## Setting the mean nearest-neighbour distance of InCdAgSe3 (Cm) by thickness of a film with (010) faces

The aim here is to find the thickness of a film with (010) faces at which InCdAgSe3 (Cm) has a mean nearest-neighbour distance of 2.5623 Å, give or take 0.0010 Å. Each run uses PBEsol in the unnamed plane-wave code. Runs can be done only at 4.3, 6.4, 8.5 and 10.7 Å, and at no other settings.

The first run, at 10.7 Å, gives 2.5677 Å. Run one used an extreme setting, and its value was too high. That leaves settings on one side only, and 6.4 Å comes next, giving 2.5562 Å. The target lies between the results at 6.4 Å and 10.7 Å, so the next run is at 8.5 Å, between the two. It gives 2.5622 Å. That is within tolerance of the target, so the search stops here after three runs.